For Sr2HfTiO6 (P4/mmm), the pressure is sought at which the band gap comes to 3.031 eV within 0.009 eV. The runs use mBJ in VASP. The crystal structures were relaxed with PBEsol beforehand. Calculations are available only at the following settings: 0, 2.5, 5 and 10 GPa.

Starting at 0 GPa, the value comes out as 2.847 eV. A value that is too low at an extreme setting leaves one direction open. The search moves to 2.5 GPa, which gives 2.893 eV.

Drawing a straight line through the last two results puts the target near 10.0 GPa. At 10 GPa, the nearest setting, the value is 3.028 eV. With this value inside the tolerance, the search is complete after three runs.

The runs appear in the table below in the order in which they were carried out.

| pressure (GPa) | band gap (eV) |
|---|---|
| 0 | 2.847 |
| 2.5 | 2.893 |
| 10 | 3.028 |